Calculations with GLLB-SC in GPAW serve to establish the strain along [0001] under uniaxial stress at which GaIn2P3 (P3m1) attains a minimum direct gap of 1.323 eV, within 0.004 eV. The calculations used structures previously relaxed with PBEsol. The available runs are restricted to the settings -0.75, 0, +0.75 and +1.5 %.

At 0 %, the first run yields 1.314 eV. The value is too low, but one run alone does not indicate the direction of change, so a second run follows at -0.75 %, giving 1.333 eV. The results for -0.75 % and 0 % enclose the target of 1.323 eV, but both miss it by more than the tolerance, and no other setting lies between them. The best available result is 1.314 eV, for 0 %. A linear estimate puts the target at about -0.36 %.